**Finding the strain along [001] under uniaxial stress that gives Zn2Cd3Se2S3 (Cm) a target volume per atom**

At which strain along [001] under uniaxial stress does the volume per atom of Zn2Cd3Se2S3 (Cm) come to 23.848 Å³, within 0.010 Å³? Calculations with PBEsol in VASP answer the question. The data set contains runs at 0, +0.75, +1.5 and +2.25 % only.

The search begins at 0 %, which gives 23.639 Å³.

The value so far is too low. Since stretching a crystal usually gives it more volume, the search moves to +0.75 %, which gives 23.709 Å³.

A straight line through the two latest runs hits the target at roughly +2.24 %. At +2.25 %, the nearest available setting, the result is 23.851 Å³.

This value falls within the tolerance of the target, so the search ends here after three runs.